Problem: from 10 crystals that contain lead, find a crystal with a formation energy of -1.133 eV/atom (tolerance 0.070 eV/atom). The formation energy is computed with PET-OMat-S in UPET for one candidate at a time.

Values of mean nearest-neighbour distance, known from earlier calculations, are as follows for each candidate.

| candidate | mean nearest-neighbour distance (Å) |
|---|---|
| Ca2PbN2 (I4/mmm) | 2.316 |
| Re6GePbC2 (P4/mmm) | 2.238 |
| Cs2SnPbI6 (Pmn2_1) | 3.339 |
| MgPb (R-3m) | 3.214 |
| K2CuPbBr6 (Fm-3m) | 2.887 |
| CdPbTe2 (R-3m) | 3.130 |
| CdNi2Pb (P-6m2) | 2.654 |
| GeSnPbC (Pmm2) | 2.393 |
| AgPbN (P6_3mc) | 2.415 |
| Mg3SnPb2Se6 (C2/m) | 2.858 |

For crystals that contain lead, earlier results suggest that a larger mean nearest-neighbour distance usually comes with a lower formation energy, so the choice follows that trend. The calculation for CdPbTe2, the first candidate, gives a formation energy of -0.346 eV/atom. The last value is too high. Choosing a larger mean nearest-neighbour distance leads to Cs2SnPbI6, with a mean nearest-neighbour distance of 3.339 Å, which gives -1.135 eV/atom. This crystal is the one sought, and the search ends.